Target: an electronic permittivity of 6.7, give or take 0.2. Candidates: 11 crystals of space group I4/mcm. Method: PBEsol in Quantum ESPRESSO, one crystal per run. Known minimum direct gaps of the candidates, from earlier calculations:

```
candidate  minimum direct gap (eV)
KIF4                           2.9
CsHF2                          6.6
KClF4                          3.5
SrTiO3                         2.0
SrS2                           1.8
KHCl2                          5.5
KAlTe2                         1.7
SrZrO3                         3.7
SrHfO3                         4.3
KHF2                           7.2
CaTiO3                         2.4
```

For crystals of space group I4/mcm, earlier results point one way: a larger minimum direct gap mostly comes with a lower electronic permittivity. The choice of candidate follows this.

1. KIF4 first. Its electronic permittivity is 2.4.
2. Too low. So next a crystal with a smaller minimum direct gap: KAlTe2, whose minimum direct gap is 1.7 eV. It gives 6.8.

That matches the target of 6.7, so this crystal is the one, found after two runs.